**Finding the right biaxial strain in the (110) plane for the mean nearest-neighbour distance of ZrGeO4 (I-4m2)**

We looked for the biaxial strain in the (110) plane that brings the mean nearest-neighbour distance of ZrGeO4 (I-4m2) to 1.916 Å, with a tolerance of 0.002 Å, using LDA in GPAW 26.7.0. The runs were limited to 0, +1.5, +3 and +4.5 %, so no other settings were available to us.

The run at +4.5 % comes out at 1.949 Å. Our current value is too high. From physics we expect that stretching a crystal usually moves its atoms apart. Following that, we chose +3 %, and it gave 1.937 Å. Following a straight line through the two latest points, the target should be at roughly +0.4 %. At 0 %, the closest setting available, we get 1.916 Å. That lies within the tolerance of the target, so no more runs are needed.